**Thickness of a film with (11-20) faces needed to reach a target surface energy in CdSiN2 (R3m)**

For CdSiN2 (R3m), the question is which thickness of a film with (11-20) faces gives a surface energy of 0.60 J/m², within 0.02 J/m². Calculations with PET-MAD-S 1.6+D3(BJ), run in UPET, are used to answer it. The runs were limited to 4.7, 6.3, 7.8 and 9.4 Å, and any answer has to be chosen from among these settings.

Run one is made at 7.8 Å. It gives 0.70 J/m².

The value is above the target. One run alone does not show the direction, so we try 9.4 Å next and obtain 0.59 J/m².

Since this lies within the tolerance, the search is finished.